Setting the density of BaSc2ZrS4 (C2/m) by biaxial strain in the (001) plane

At which biaxial strain in the (001) plane does the density of BaSc2ZrS4 (C2/m) reach 4.10 g/cm³, within 0.01 g/cm³? PBE calculations in VASP 6.6.1 answer this. Calculations are available only at -0.75, 0, +0.75 and +1.5 %.

A first calculation at 0 % returns 4.13 g/cm³. So far the result is too high. Because stretching a crystal usually lowers its density, the search moves to +0.75 %. The result there is 4.10 g/cm³. The value falls within the tolerance, and no further runs are needed.